## A screen of crystals with the Heusler structure for a desired density

The aim is to identify, among 8 crystals with the Heusler structure, one with a density of 6.6 g/cm³ within 0.2 g/cm³, and to this end the candidates are calculated one at a time with PBEsol in VASP 6.6.1.

The mean atomic mass of each candidate is already known and is listed in the table below.

| candidate | mean atomic mass (u) |
|---|---|
| PrCdAu2 | 161.81 |
| LiMg2Au | 63.13 |
| Y2ZnHg | 110.95 |
| AlFe2Mo | 58.66 |
| Al2CoIr | 76.28 |
| SrCdHg2 | 150.30 |
| LiAl2Ru | 40.49 |
| CoRu2Sn | 94.95 |

Among crystals with the Heusler structure, a higher mean atomic mass has mostly gone together with a higher density in earlier results, which provides a guide for the search.

The search begins with Al2CoIr, whose density comes out as 10.2 g/cm³. Because the value exceeds the target, LiAl2Ru is tried next, since its mean atomic mass of 40.49 u is lower. It returns 5.0 g/cm³. From a straight line through the last two results, the target should correspond to a mean atomic mass of roughly 51.50 u, and the nearest remaining candidate, AlFe2Mo with 58.66 u, gives 8.1 g/cm³. Across the three runs carried out, no crystal met the requirement. The guiding rule and the values already obtained indicate that the desired mean atomic mass should lie between 40.49 u and 58.66 u, and because none of the untried candidates falls inside these bounds, the search was brought to an end. The nearest value was found for AlFe2Mo, namely 8.1 g/cm³.